## Determination of the pressure at which Zr2Pb3O7 (I4/mmm) attains a specified mean nearest-neighbour distance

The aim is a mean nearest-neighbour distance of 2.162 Å (tolerance 0.002 Å) for Zr2Pb3O7 (I4/mmm), to be reached by adjusting the pressure. All runs are carried out with Quantum ESPRESSO at the PBEsol level. Calculations are available only at the settings 0, 3, 6 and 12 GPa.

At 0 GPa, a value of 2.187 Å is obtained. A value that is too high has been obtained up to this point. Given that pressure usually brings the atoms closer together, the next run is made at 3 GPa. The result is 2.174 Å. The last two runs, joined by a straight line, put the target at roughly 5.8 GPa. The run is made at 6 GPa, the nearest available setting, and gives 2.161 Å. With this result inside the tolerance, the search is complete after three runs.